Selecting from crystals that contain tantalum by mean nearest-neighbour distance

The aim is to find, among 14 crystals that contain tantalum, one with a mean nearest-neighbour distance of 2.1177 Å (tolerance 0.0300 Å). Each candidate is calculated in turn with PBEsol in the unnamed plane-wave code.

The known mean atomic mass of each candidate:

```json
[
  {"candidate": "TaNbB2 (P-6m2)", "mean atomic mass (u)": 74},
  {"candidate": "ZrTaCu (I4mm)", "mean atomic mass (u)": 112},
  {"candidate": "HfTa3O8 (Pmmm)", "mean atomic mass (u)": 71},
  {"candidate": "TaWMoAs3 (R3)", "mean atomic mass (u)": 114},
  {"candidate": "TaNbPd2 (Pmma)", "mean atomic mass (u)": 122},
  {"candidate": "Ta2C (I4/mcm)", "mean atomic mass (u)": 125},
  {"candidate": "TaVO4 (Pnc2)", "mean atomic mass (u)": 49},
  {"candidate": "Ta3Nb4VC2N6 (Cm)", "mean atomic mass (u)": 67},
  {"candidate": "TaNF (Cmmm)", "mean atomic mass (u)": 71},
  {"candidate": "TaNbSi2 (Heusler)", "mean atomic mass (u)": 83},
  {"candidate": "TaNb7 (I4/mmm)", "mean atomic mass (u)": 104},
  {"candidate": "TaMo3C4 (Pm-3m)", "mean atomic mass (u)": 65},
  {"candidate": "Ti2Ta2CN (P3m1)", "mean atomic mass (u)": 81},
  {"candidate": "TaAlC2 (P4/mmm)", "mean atomic mass (u)": 58}
]
```

Among crystals that contain tantalum, a higher mean atomic mass has mostly gone with a larger mean nearest-neighbour distance in earlier results. The choice follows this. The first candidate is HfTa3O8, with a mean nearest-neighbour distance of 2.0210 Å. Below the target, hence Ti2Ta2CN next, whose mean atomic mass of 81 u is higher. Result: 2.1212 Å. The target, 2.1177 Å, is met within tolerance, so the search ends with this crystal after two runs.